Which biaxial strain in the (001) plane gives CaZnSn2O4 (I4mm) the density we want

Here's the question. At what biaxial strain in the (001) plane does the density of CaZnSn2O4 (I4mm) reach 4.825 g/cm³, within 0.005 g/cm³? We answer it with PBE+D3(BJ) calculations in VASP 6.6.1. Runs are possible at -2, -1, 0, +1 and +2 %. That's the full list.

Start with 0 %. It comes out at 4.795 g/cm³. The last value was too low. We know stretching a crystal usually lowers its density. That tells us the side to search. -2 % is next, and it gives 4.868 g/cm³. The straight line through the last two results reaches the target near -0.8 %. So next is -1 %, the closest we have. That gives 4.827 g/cm³. That is within the tolerance. We stop here.